# Finding the biaxial strain in the (001) plane that gives Si4Ge5Sn (Imm2) the wanted in-plane stress

For Si4Ge5Sn (Imm2), I'm looking for the biaxial strain in the (001) plane that gives an in-plane stress of 2.11 GPa ± 0.20 GPa, using PET-OMAD-S in UPET 0.3.1. The settings we could run are -2, -1, +1 and +2 %. Nothing in between was computed.

The first calculation, at -1 %, gives -1.10 GPa. The value so far is too low. Since more stretching needs more tensile stress, the next run goes to +1 %, which gives 1.05 GPa. The last two runs, joined by a straight line, hit the target at roughly +2.0 %. +2 % is the nearest setting I can use, and it gives 2.05 GPa. That is within the tolerance, so the search stops here.

The table below lists every run so far, oldest first.

| strain (%) | in-plane stress (GPa) |
|---|---|
| -1 | -1.10 |
| 1 | 1.05 |
| 2 | 2.05 |